## On the share of In replaced by Ga required for a given lattice parameter b of ScInN2 (P2/m)

The aim was a lattice parameter b of 3.093 Å for ScInN2 (P2/m), to within 0.008 Å, by adjusting the share of In replaced by Ga. The calculations used PBEsol in ABINIT 10.8.3. Runs are possible at 0, 33.3, 66.7 and 100 % and at no other settings.

At 66.7 %, the calculation gives 3.151 Å. That is too high, and a single run does not show which way to go, so the next run was at 100 %. It gave 3.090 Å. This agrees with 3.093 Å within the tolerance, so no further runs are needed.